It is asked at which pressure the density of PdTe2 (CdI2 type) reaches 8.605 g/cm³, within 0.010 g/cm³. The question is answered by calculations with PBEsol in VASP. The settings open to calculation are restricted to 0, 0.5, 1 and 2 GPa.

A value of 8.377 g/cm³ results from the first run, at 0 GPa. The value obtained so far is too low. Since pressure raises the density, the next run is made at 1 GPa, which gives 8.497 g/cm³. From a straight line through the two most recent results, the target is expected at about 1.90 GPa. At 2 GPa, the closest setting available, 8.610 g/cm³ is obtained. The deviation from the target of 8.605 g/cm³ is within the tolerance, so the search stops here, after three runs in all.